### Finding the strain along [0001] under uniaxial stress that gives Si7SnC8 (P3m1) a target mean nearest-neighbour distance

Goal of this workflow: a mean nearest-neighbour distance of 1.866 Å (within 0.002 Å) for Si7SnC8 (P3m1), reached by adjusting the strain along [0001] under uniaxial stress. Each run is a PBEsol calculation in the unnamed plane-wave code. The set of settings that can be run is fixed to -3, -2, -1 and 0 %.

To begin, we calculate at 0 %. The result is 1.896 Å. Running -2 % next gives 1.875 Å. This setting was chosen because the value was too high and stretching a crystal usually moves its atoms apart. Drawing a straight line through the last two points puts the target near -2.9 %. We run at -3 %, the closest setting we can use, and get 1.865 Å. Since the value is within the tolerance, the workflow stops at this point.